The search covers 12 crystals that contain germanium. Sought: an effective hole mass of 2.404 mₑ within 0.100 mₑ, calculated with r2SCAN in VASP 6.6.1, one candidate per run.

Candidates and their minimum direct gap from prior calculations:

```
candidate   structure  minimum direct gap (eV)
GeSnO3           Amm2                    3.239
Ba2MgGe2O7    P-42_1m                    4.474
GeBi2Te2S2         Cm                    0.448
GeSnN2           Ima2                    1.769
ZnGe2SnO7          C2                    2.951
Ge2PN3           P2_1                    1.762
Si14GeSn        P-42m                    0.497
Si5GeSn2         Cmm2                    0.395
Sr2Ge            Pnma                    0.666
SiGe3O8            C2                    4.476
HfGe5N8           I-4                    1.883
Si11Ge             C2                    0.883
```

The choice of candidate relies on earlier results for crystals that contain germanium, in which a larger minimum direct gap mostly came with a larger effective hole mass.

First run on Ge2PN3: 0.565 mₑ.

Since the value is below the target, ZnGe2SnO7 follows, with its larger minimum direct gap of 2.951 eV. It gives 2.339 mₑ.

Search complete after two runs: ZnGe2SnO7, with 2.339 mₑ.